Exercise: the pressure that gives LiCl (rock salt) a chosen lattice parameter a

The lattice parameter a of LiCl (rock salt) is to reach 4.9398 Å, within 0.0100 Å, by a suitable choice of pressure. Calculations with PBE in Quantum ESPRESSO find it. Runs are possible only at 0, 2.5, 5 and 7.5 GPa.

A first run at 0 GPa yields 5.1493 Å. With the value too high and given that pressure usually shortens the lattice parameters, the search moves to 5 GPa. Result: 4.9458 Å. This matches 4.9398 Å within the tolerance, which ends the search.